## ZrN (NiAs type): setting the uniaxial stress by strain along [0001] under uniaxial stress

This section looks for the strain along [0001] under uniaxial stress that brings the uniaxial stress of ZrN (NiAs type) to 4.2 GPa within 0.4 GPa. Each run is a SevenNet-0 calculation in SevenNet 0.13.0. Calculations are limited to this set: -1, -0.5, +0.5 and +1 %.

At −1 %, our first calculation gives −4.2 GPa.

It helps to remember that more stretching needs more tensile stress. Our value is too low, so +0.5 % is the next setting on the right side, and it gives 2.0 GPa.

Fitting a straight line to the last two points gives about +1.03 %. The closest setting we can use is +1 %, with a result of 4.1 GPa.

That is close enough to 4.2 GPa, and the search ends after three runs.